# Screening sheets that contain bismuth for a given effective electron mass

Which of 10 sheets that contain bismuth has an effective electron mass of 0.10 mₑ, within 0.01 mₑ? To answer this, I calculated the effective electron mass of one candidate after another with r2SCAN+D3(BJ) in GPAW.

For reference, the candidates and their minimum direct gap, known from earlier calculations, are:

```
candidate            form  minimum direct gap (eV)
Bi2BrClO2        2 layers                    3.278
BiSbTe3          2 layers                    0.743
BiI3         single layer                    3.056
BiSb3Te5Se       2 layers                    0.601
BiTeI            2 layers                    1.639
BiSb3Te2Se4  single layer                    1.246
BiTeCl           2 layers                    1.421
BiSbS3       single layer                    1.630
BiClO        single layer                    3.971
BiBr3            2 layers                    3.241
```

I picked the next candidate using a trend seen in earlier results for sheets that contain bismuth, where those with a larger minimum direct gap mostly also have a larger effective electron mass.

The first candidate is BiTeCl, whose effective electron mass comes out as 0.18 mₑ. Because this is too high, I picked BiSbTe3 next, with a smaller minimum direct gap (0.743 eV). The calculation yields 0.11 mₑ. The search therefore ends here, with this crystal as the one sought.